A computational search of crystals that contain lithium for a specified linear thermal expansion coefficient at 300 K

Using PBEsol in VASP, we calculate the linear thermal expansion coefficient at 300 K of 14 crystals that contain lithium in sequence until one reaches 11.77 ×10⁻⁶/K within 0.60 ×10⁻⁶/K.

For each candidate, the bulk modulus is known from earlier calculations and is listed below.

| candidate | bulk modulus (GPa) |
|---|---|
| NaLi3Te2 (Pn-3m) | 25.0 |
| LiI (wurtzite) | 16.1 |
| LiTlSe2 (I-42d) | 30.5 |
| Li2GaPt (F-43m) | 92.7 |
| Li8Se3S (Pm-3m) | 36.9 |
| K4Li4SeS3 (I4mm) | 29.1 |
| LiAl2Pt (Heusler) | 134.4 |
| LiGa2Pd (Heusler) | 98.9 |
| Na7LiS4 (P-43m) | 30.7 |
| Li2MgTl (Heusler) | 30.5 |
| LiNi2P2 (I4/mmm) | 134.2 |
| LiMg7 (P-6m2) | 35.0 |
| Li4Zn3CdAs4 (P-43m) | 58.3 |
| NaLi2Y3S6 (C2/m) | 50.4 |

For crystals that contain lithium, a smaller linear thermal expansion coefficient at 300 K has mostly been found together with a higher bulk modulus, and the selection relies on this. First, Na7LiS4 is calculated, yielding 26.90 ×10⁻⁶/K. Too high: the next candidate needs a higher bulk modulus. LiGa2Pd, at 98.9 GPa, yields 18.86 ×10⁻⁶/K. The value is too high. Next comes LiAl2Pt, with a higher bulk modulus of 134.4 GPa, giving 11.55 ×10⁻⁶/K. LiAl2Pt gives 11.55 ×10⁻⁶/K, which meets the target of 11.77 ×10⁻⁶/K. In total, three runs were needed.